At which share of Ge replaced by Sn does the longitudinal speed of sound of SiGe3O8 (P2/m) reach 7.209 km/s, to within 0.070 km/s? Calculations with MACE-MPA-0 in MACE are used to find out. Calculations can be run only at the following settings: 0, 33.3, 66.7 and 100 %.

We begin at 66.7 %, which gives 7.659 km/s. The value is too high. A single run cannot tell us in which direction to move, so we try 0 % next, which gives 8.639 km/s. The last two points, joined by a straight line, reach the target at about 97 %. The closest available setting, 100 %, gives 7.257 km/s. The result falls within the tolerance, so no further runs are needed. In all, three runs were made.